### Finding the thickness of a film with (100) faces that gives AlGa2N3 (Imm2) the wanted electron affinity

Goal: find the thickness of a film with (100) faces at which AlGa2N3 (Imm2) has an electron affinity of 3.62 eV, give or take 0.01 eV. Method: r2SCAN in the unnamed code. Calculations were possible at 4.7, 6.3, 7.9 and 9.5 Å, and at no other settings.

First run at 4.7 Å: 3.85 eV. First run: an extreme setting, and the value is too high. There is nothing further out in that direction, so the search moves the other way. 7.9 Å gives 3.60 eV. Target is somewhere between 4.7 Å and 7.9 Å. Next run at 6.3 Å: 3.62 eV. That meets the target of 3.62 eV within the tolerance. The search is finished.